## A target band gap among crystals that contain sulfur

We now seek, among 13 crystals that contain sulfur, a crystal with a band gap of 1.548 eV, allowing 0.200 eV. The band gap is obtained with DD-r2SCANH in VASP 6.6.1 for one candidate after another. All crystal structures were first relaxed with a different method, namely HSE06+D3, and then used in these calculations. The mean atomic mass is already known for all candidates. It is listed in the following table.

<table>
<tr><th>candidate</th><th>mean atomic mass (u)</th></tr>
<tr><td>Mg2Al2Te2S3 (P-3m1)</td><td>50.4</td></tr>
<tr><td>CS2 (Pa-3)</td><td>25.4</td></tr>
<tr><td>HgS (P3_221)</td><td>116.3</td></tr>
<tr><td>Ga8Se5S3 (P3m1)</td><td>65.6</td></tr>
<tr><td>CSO (R3m)</td><td>20.0</td></tr>
<tr><td>MoS2 (R3m)</td><td>53.4</td></tr>
<tr><td>CS2 (rutile)</td><td>25.4</td></tr>
<tr><td>Mg2In2Te2S3 (P-3m1)</td><td>70.0</td></tr>
<tr><td>Bi2S2O (P4/nmm)</td><td>99.6</td></tr>
<tr><td>CS2 (P4_2/mnm)</td><td>25.4</td></tr>
<tr><td>WS2 (P6_3/mmc)</td><td>82.7</td></tr>
<tr><td>CS2 (Cmce)</td><td>25.4</td></tr>
<tr><td>CS2 (Pnma)</td><td>25.4</td></tr>
</table>

Among crystals that contain sulfur, a higher mean atomic mass has mostly gone together with a smaller band gap in earlier results, and the search makes use of this.

We begin with Ga8Se5S3 and obtain 2.362 eV. This is too high, so the next candidate should have a higher mean atomic mass: WS2, with a mean atomic mass of 82.7 u. It gives 1.658 eV. Since the result is within the tolerance, the search has found its crystal.